Which of 13 films that contain selenium has an ionisation energy of 5.62 eV, within 0.06 eV? To answer this, the ionisation energy is calculated with PBEsol in GPAW for one candidate after another. From earlier calculations, the band gap is already known for each candidate. The values are as follows.

```
candidate        crystal structure                    film  band gap (eV)
Cd3Te2Se(010)                 Imm2                  13.5 Å            1.1
AlCdAsSe(11-20)                R3m                   4.1 Å            2.2
HgPb3Te3Se(010)               Amm2                   6.1 Å            0.6
MgZnSe2(11-20)                P3m1                  10.2 Å            2.3
SrAlGaSe4(100)              P4/nbm                  15.3 Å            1.9
CdHgSeS(11-20)                   –  8 Å, Se at the surface            1.3
Cd2SeS(110)                      –   8 Å, S at the surface            0.4
GaAuTeSe(11-20)                R3m                   8.6 Å            0.9
Cd4Te2SeS(010)                  Cm                   4.4 Å            2.0
Pb3Se2S(11-20)               P-3m1                   8.5 Å            1.1
GeSnTeSe(110)                 P4mm                   5.9 Å            0.8
BeSe(110)              zinc blende                   5.4 Å            1.7
Ge2SnSe3(11-20)               P3m1                   4.0 Å            1.0
```

In earlier results for films that contain selenium, the band gap and the ionisation energy mostly rise together, so that a larger band gap tends to mean a higher ionisation energy. The candidates are picked with this in mind.

We start with Cd2SeS(110), which gives 5.26 eV.

That is too low. A candidate with a larger band gap is needed, so GeSnTeSe(110) (0.8 eV) comes next and gives 4.22 eV.

Against expectation, GeSnTeSe(110) lies further from the target. The band gap alone does not decide the outcome, so the search goes on. Since the value is too low, the next choice is AlCdAsSe(11-20), with a larger band gap of 2.2 eV. The result is 5.81 eV.

A linear estimate puts the target at a band gap of about 2.0 eV. Of the remaining crystals, Cd4Te2SeS(010) comes closest with 2.0 eV, and its calculation gives 5.61 eV.

The search ends with Cd4Te2SeS(010), whose value of 5.61 eV meets the target after four runs.